Goal: find the biaxial strain in its plane at which PtSnSe4 (single layer) has an ionisation energy of 5.264 eV (±0.020 eV). All runs used PBEsol in PySCF. The crystal structures used here were relaxed with PBE first. Runs are only available at -3, -1.5, 0, +1.5 and +3 %.

Starting at +1.5 %: 5.608 eV. That is too high, and one run doesn't tell which way to go, so I tried 0 %: 5.504 eV.

The last two runs, joined by a straight line, put the target near −3.5 %. The closest available, −3 %, gives 5.271 eV. This is within the tolerance, and the search is done.

The table lists every run from above in the order it was made.

```
strain (%)  ionisation energy (eV)
1.5                          5.608
0                            5.504
−3                           5.271
```